Screening of crystals of two elements for elastic constant C44

Which of 10 crystals of two elements has an elastic constant C44 of 113.41 GPa, within 5.00 GPa? The elastic constant C44 is calculated for one candidate at a time with PBE in VASP.

The table lists the mean nearest-neighbour distance of each candidate as obtained in earlier calculations.

\begin{tabular}{lr}
\hline
candidate & mean nearest-neighbour distance (Å) \\
\hline
TiPd (CsCl type) & 2.7496 \\
EuTe (rock salt) & 3.2604 \\
GeO2 (P3\_221) & 1.7656 \\
RhGe (CsCl type) & 2.6663 \\
BaI2 (fluorite) & 3.6118 \\
Ta3C2 (R3m) & 2.1814 \\
TiAs (NiAs type) & 2.6110 \\
HfBe5 (P6/mmm) & 2.2343 \\
TaAl (R-3m) & 2.8901 \\
NiMo (P4/mmm) & 2.6370 \\
\hline
\end{tabular}

The choice is guided by earlier results for crystals of two elements, in which the elastic constant C44 is mostly lower where the mean nearest-neighbour distance is larger. Calculation begins with RhGe, whose elastic constant C44 is 41.57 GPa. Since the value is too low, Ta3C2 follows, with its smaller mean nearest-neighbour distance of 2.1814 Å. The result is 109.93 GPa. This crystal is therefore the one sought, and the search ends.